Matching a target band gap within a set of crystals that contain lithium

This section searches 10 crystals that contain lithium for a band gap of 8.606 eV within 0.300 eV. Each candidate is calculated in turn with r2SCAN+D4 in VASP. We use crystal structures that were relaxed beforehand with PBE. The mean atomic mass of each candidate is already known and appears in the following table.

| candidate | mean atomic mass (u) |
|---|---|
| LiAg2 (cubic Laves) | 74 |
| CaLiAlF6 (P-31c) | 21 |
| LiMgAlF6 (P-31c) | 19 |
| Li4GaTl3Se8 (R3m) | 84 |
| Li4AgBr5 (I4/mmm) | 54 |
| Li2Au3F6 (C2/m) | 65 |
| Li2Au3Cl6 (C2/m) | 74 |
| Li2SO4 (P2_1/c) | 16 |
| LiGaSeS (P3m1) | 47 |
| Li4GaIn3Se8 (R3m) | 67 |

The choice follows a trend from earlier results for crystals that contain lithium: where the mean atomic mass is higher, the band gap is mostly smaller.

For the first candidate, Li4AgBr5, the calculation yields 2.191 eV. To bring the result up, we take a crystal with a lower mean atomic mass, namely LiMgAlF6 at 19 u. Its result is 8.534 eV. With this value within the tolerance, the search has found its crystal after two runs.